Selecting a crystal from crystals of space group Cmcm by its band gap on the k-point mesh

The aim of this numerical experiment is to find, among 8 crystals of space group Cmcm, one whose band gap on the k-point mesh is 2.4 eV within 0.1 eV. The band gap on the k-point mesh is calculated with PBE+U in VASP 6.6.1, one candidate at a time. A gap below 0.1 eV counts as zero.

To guide the search, we use the mean atomic mass, which is known for each candidate and is shown below.

| candidate | mean atomic mass (u) |
|---|---|
| Ti2NiO5 | 29.3 |
| VTl3F8 | 68.0 |
| VMnHgO4 | 52.9 |
| RbLiMnO3 | 32.6 |
| EuSi2Ge4 | 71.2 |
| Mg2FeOF4 | 24.6 |
| GdFe6Ge6 | 71.4 |
| BaGdAuSe3 | 121.4 |

Among crystals of space group Cmcm, a higher mean atomic mass has in earlier results mostly gone together with a smaller band gap on the k-point mesh. The search uses this to decide which candidate to try.

As the first candidate we take VTl3F8. Its band gap on the k-point mesh comes out at 0.9 eV.

Since the result lies below the target, we turn to a crystal with a lower mean atomic mass, namely Mg2FeOF4 at 24.6 u. It gives 3.1 eV.

The straight line through the last two results hits the target near 38.4 u in mean atomic mass. Of the crystals left, RbLiMnO3 is nearest, with 32.6 u. It comes out at 1.0 eV.

From the last two results on a straight line, the target lies at about 27.3 u in mean atomic mass. The run on Ti2NiO5 (29.3 u) gives 2.4 eV.

This crystal thus meets the target within the tolerance, which concludes the search after four runs.